Problem: at which biaxial strain in its plane does the minimum direct gap of PbO (single layer) reach 2.44 eV, to within 0.02 eV? This is answered by calculations with PBEsol in the unnamed code. Calculations can only be run at the following settings: 0, +0.75, +1.5 and +3 %.

We start at 0 % and obtain 2.64 eV. The first run, at the outermost setting, gave a value that is too high. With that, the search can only move in one direction. Next comes +0.75 %, with a result of 2.53 eV. A linear estimate from the last two runs puts the target near +1.36 %. We take the closest setting, +1.5 %, and obtain 2.43 eV. This falls within the tolerance, which ends the search.